We look for the biaxial strain in the (001) plane that gives Zn2SeS (P-4m2) a band gap of 1.233 eV, to within 0.002 eV, using LDA in FLEUR MaX-R8.1. The structures come from an earlier relaxation with PBE, a different method from the one used here. The setup allows runs at -1, 0, +1 and +2 % and at no other settings.

First run at 0 %: 1.228 eV. Below target, direction unknown. Second run at +2 %: 1.128 eV. Wrong direction. The next run at -1 %, on the opposite side, gives 1.232 eV. Done after three runs: -1 % yields 1.232 eV, close enough to 1.233 eV.